Adjusting biaxial strain in the (001) plane to reach a target density in Pd2Pt2Si3Ge (Pm)

The aim is to find the biaxial strain in the (001) plane that brings the density of Pd2Pt2Si3Ge (Pm) to 10.897 g/cm³, within a tolerance of 0.030 g/cm³. The calculations are carried out with LDA in GPAW. The accessible settings are limited to -4.5, -3, -1.5 and 0 %, and the answer is therefore confined to these values.

At 0 %, the result was 10.675 g/cm³. Given that stretching a crystal usually lowers its density, a value that is too low indicates on which side the next setting should lie. Accordingly, -1.5 % was chosen and gave 10.817 g/cm³. According to a linear estimate based on the last two runs, the target lies at about -2.3 %. The nearest possible setting is -3 %, and it gave 10.954 g/cm³. No available setting gives a result within the tolerance. The two settings on either side of the target of 10.897 g/cm³ are -3 % and -1.5 %, and the closer of them is -3 %, which gave 10.954 g/cm³. Linear interpolation between their results indicates a setting of about -2.4 %.